For Bi4Te3S3 (R3m), the question was which biaxial strain in the (0001) plane would bring the density to 7.516 g/cm³, within 0.005 g/cm³. Runs with PBE+D3(BJ) in VASP were made to settle it. The available settings were -0.5, 0, +0.5 and +1 %, and no calculations were made between or beyond them.

A first run was made at +1 %. It gave 7.417 g/cm³. Given a value that was too low, and given that stretching a crystal usually lowers its density, the search moved to 0 %. The calculation returned 7.479 g/cm³.

A straight line through the last two runs reached the target at about −0.60 %. The nearest available setting was −0.5 %, which gave 7.513 g/cm³. This was within the tolerance of the target, and the search ended after three runs.